Which crystal, of 9 crystals of four elements, reaches a bulk modulus of 105.5 GPa, within 5.0 GPa? Candidates are calculated singly with MACE-MPA-0+D3(BJ) in MACE.

Earlier calculations give the formation energy of each candidate:

| candidate | structure | formation energy (eV/atom) |
|---|---|---|
| BeCd3Se2S2 | Cmm2 | -0.6673 |
| GaIn5As3P3 | Pm | -0.2011 |
| In6Te2Se3S | Cm | -0.4280 |
| Na2TaNbO6 | Fm-3m | -2.7139 |
| Ga2In3As3P2 | R3m | -0.2115 |
| Sr2HfGeO6 | Fm-3m | -3.1064 |
| Ca6SiGeO2 | Fm-3m | -1.6798 |
| Zn2Al3GaO8 | Cm | -2.5043 |
| MgZnCd2O4 | P3m1 | -1.6331 |

Earlier results for crystals of four elements suggest that a higher formation energy usually comes with a lower bulk modulus. The search uses this. The first candidate is Zn2Al3GaO8, with a bulk modulus of 193.1 GPa. Too high. Next comes BeCd3Se2S2, with a higher formation energy of -0.6673 eV/atom. Result: 58.8 GPa. A straight line through the last two results puts the target at a formation energy of about -1.3061 eV/atom. MgZnCd2O4 comes nearest among those left, at -1.6331 eV/atom, and gives 102.2 GPa. The result lies within the tolerance, so this is the crystal being sought.